For MgZn2O3 (Cm), I need the biaxial strain in the (010) plane that brings the density to 4.607 g/cm³, within 0.007 g/cm³. The runs use PBE in VASP. I can only run the calculation at -1, 0, +1 and +2 %.

At 0 % the result is 4.561 g/cm³. Current result: too low. Because stretching a crystal usually lowers its density, the next setting is -1 %. It gives 4.606 g/cm³. That is within the tolerance, so I stop here.